For Mg3Cu5 (C222), the strain along [001] under uniaxial stress is varied until the uniaxial stress reaches -1.54 GPa within 0.20 GPa. All runs use PBEsol in SIESTA. Calculations can be performed at -2, -1, +1 and +2 % only.

Starting at -2 %, the run returns -3.49 GPa.
The current value is too low. Since more stretching needs more tensile stress, the next run uses -1 %, which gives -1.41 GPa.
This value is close enough to the target, and the search stops here.
By interpolation, the setting for exactly -1.54 GPa is about -1.06 %.